## A screen of films that contain silicon for a chosen ionisation energy

We search 10 films that contain silicon for an ionisation energy of 4.31 eV, within 0.09 eV, and calculate the ionisation energy for one candidate at a time with AM05 in SIESTA. The crystal structures come from an earlier relaxation with PBEsol. Earlier calculations give the band gap of each candidate, as listed below.

\begin{tabular}{lrrr}
\hline
candidate & crystal structure & film & band gap (eV) \\
\hline
SiC(110) & zinc blende & 10.8 Å, H-capped & 1.7 \\
TiPdSi2(010) & Pmc2\_1 & 4.8 Å & 0.2 \\
SiGeAs2O(010) & Cc & 12.7 Å & 0.9 \\
Si3Ge2C(11-20) & P3m1 & 3.6 Å & 0.5 \\
Lu2Si2O7(110) & C2/m & 15.9 Å & 4.3 \\
ZnSiN2(100) & Pna2\_1 & 7.9 Å & 2.2 \\
Si2Sn(101) & I4\_1/amd & 12.0 Å, H-capped & 0.6 \\
SiO2(100) & rutile & 10.5 Å & 4.5 \\
CdSiCS(11-20) & P3m1 & 10.0 Å & 0.8 \\
SiSn(010) & Cm & 8.4 Å, H-capped & 1.0 \\
\hline
\end{tabular}

Earlier results show a trend for films that contain silicon. When their band gap is larger, their ionisation energy is mostly higher as well, so I let this guide the choice.

We start with Lu2Si2O7(110), whose ionisation energy comes out at 6.48 eV. Since the last value is too high, the next candidate is SiC(110), with a smaller band gap of 1.7 eV. We obtain 4.97 eV. We fit a straight line to the last two results and obtain a band gap of about 0.6 eV for the target. The closest remaining candidate, Si2Sn(101) with 0.6 eV, gives 4.19 eV. Drawing a straight line through the last two points, we find the target at a band gap of roughly 0.8 eV. We choose CdSiCS(11-20), whose band gap of 0.8 eV lies closest, and obtain 4.54 eV. For the target of 4.31 eV, the rule and the results so far narrow the band gap to the range between 0.6 eV and 0.8 eV. None of the remaining candidates lies in that range, so the search finds no crystal. Si2Sn(101)'s value of 4.19 eV is the closest I obtain.